There are 12 films with (10-10) faces to choose from, and the target is an electron affinity of 3.573 eV, within 0.100 eV. Each candidate gets its own HSE06@PBE calculation in GPAW 26.7.0. Structural relaxation was done beforehand, with PBEsol.

The table below lists the band gap of each candidate, taken from earlier calculations.

```
candidate	crystal structure	film	band gap (eV)
Li2HCl(10-10)	R-3m	6.7 Å	3.97
LuF3(10-10)	P-3m1	16.5 Å	9.84
ZrSiC2(10-10)	P6_3mc	14.2 Å	0.69
GaN(10-10)	wurtzite	8.3 Å	2.83
MgTe(10-10)	P6_3mc	3.9 Å	3.64
Cd3Te2S(10-10)	–	12 Å, S at the surface	1.78
CdSe(10-10)	wurtzite	18.6 Å	1.74
BP(10-10)	wurtzite	8.3 Å	1.45
LiAuF6(10-10)	R-3	4.3 Å	2.44
ZnTe(10-10)	P6_422	6.2 Å	1.55
ZnSe(10-10)	wurtzite	10.4 Å	2.74
KTlCl2(10-10)	P-3m1	15.0 Å	4.61
```

Among films with (10-10) faces, a larger band gap has mostly gone together with a smaller electron affinity in earlier results, and that pattern guides the search.

To begin, LuF3(10-10) is calculated. Its electron affinity is 1.576 eV.

Since the value is below the target, KTlCl2(10-10) follows, its band gap of 4.61 eV being smaller. It returns 2.180 eV.

To bring the value up, a crystal with a smaller band gap is chosen: LiAuF6(10-10), at 2.44 eV. It gives 6.952 eV.

A linear estimate aims at a band gap of about 3.98 eV, and Li2HCl(10-10), at 3.97 eV, is the nearest candidate remaining. It gives 1.570 eV.

A straight line through the last two results puts the target at a band gap of about 3.40 eV. Of the candidates left, MgTe(10-10) comes nearest (3.64 eV), and it gives 2.676 eV.

Below the target, then. Next in line is ZnSe(10-10), chosen for its smaller band gap of 2.74 eV, and it gives 3.576 eV.

That matches the target of 3.573 eV, so this crystal is the one sought.